The target is an effective hole mass of 1.65 mₑ, with a tolerance of 0.06 mₑ. The candidates are 12 crystals that contain selenium. The effective hole mass comes from LDA calculations in Quantum ESPRESSO 7.5, one crystal at a time. Before these calculations, each structure had been relaxed with PBEsol.

The table lists the band gap of each candidate, taken from earlier calculations.

```
candidate	structure	band gap (eV)
MgSe2O5	C2/c	3.25
Zn3Te2Se	I-4m2	0.91
ZnCd3Se4	P-43m	0.44
Zn4SeS3	Pm	1.64
AlGaCu2Se4	I-4	0.41
MgHgSe2	P-4m2	0.42
LiSiBSe4	I-4	2.54
Rb2SeI3Cl3	R3m	1.21
Be5CdSe6	P3m1	1.34
ZnSe	wurtzite	1.13
LiScSe2	P-6m2	0.58
Zn4Te3Se	Pm	0.69
```

Within crystals that contain selenium, the effective hole mass is mostly larger where the band gap is larger. Earlier results show this trend. It guides which candidate comes next. Starting with ZnSe gives 0.23 mₑ. The value falls short. Moving to a larger band gap, the next candidate is MgSe2O5 (3.25 eV). It gives 1.92 mₑ. Above the target. The search turns to LiSiBSe4, whose band gap is 2.54 eV, a smaller value. Its result is 0.54 mₑ. Search closed without a match after three runs. The results so far and the search rule put the wanted band gap between 2.54 eV and 3.25 eV. No untried candidate has a band gap in that interval. The closest result was that of MgSe2O5, at 1.92 mₑ.